Finding a crystal with a given band gap among crystals that contain sodium

Here the question is which of 9 crystals that contain sodium reaches a band gap of 1.6 eV, give or take 0.1 eV. The band gap is computed for one candidate at a time, with BEEF-vdW in VASP 6.6.1. For all candidates, the mean atomic mass is known in advance:

| candidate | structure | mean atomic mass (u) |
|---|---|---|
| NaBeAs | P6_3/mmc | 35.64 |
| BaNaTa2O6 | P4/mmm | 61.82 |
| BaNaNb2O6 | P4/mmm | 44.21 |
| BaNaTi2O6 | P4/mmm | 35.20 |
| NaBeP | P6_3/mmc | 20.99 |
| BaNaZr2O6 | P4/mmm | 43.88 |
| Na2CO3 | P6_3/mmc | 17.66 |
| NaBeSb | P6_3/mmc | 51.25 |
| NaBeBi | P6_3/mmc | 80.33 |

The choice is guided by earlier results for crystals that contain sodium, in which a higher mean atomic mass mostly goes with a smaller band gap. The first candidate is NaBeAs, and its band gap comes out as 1.4 eV. This is too low, so we move to a crystal with a lower mean atomic mass: BaNaTi2O6, with 35.20 u. It gives 0.0 eV. This goes against the rule: BaNaTi2O6 is further from the target, not closer. The mean atomic mass evidently does not decide everything, and the search goes on. Because the last result is too low, the next choice is Na2CO3, a crystal with a lower mean atomic mass (17.66 u). It gives 3.4 eV. A linear estimate from the last two results places the target near a mean atomic mass of 26.95 u. The nearest remaining candidate is NaBeP (20.99 u), which yields 1.6 eV. That is within the tolerance, so the search ends with this crystal.